At what shear strain between [11-20] and [0001] does the band gap of CdS (wurtzite) reach 1.051 eV, to within 0.005 eV? We answer this with calculations using PBE in the unnamed plane-wave code. We are restricted to the settings 0, +2.25, +4.5 and +6.75 %, since runs are possible at these and at no others.

The opening run is made at 0 %, and it returns 1.112 eV. The opening run, at an extreme setting, gave too high a value. That leaves settings on a single side. Next is +4.5 %, with a result of 1.053 eV. The value is now close enough to 1.051 eV, and no further runs are needed.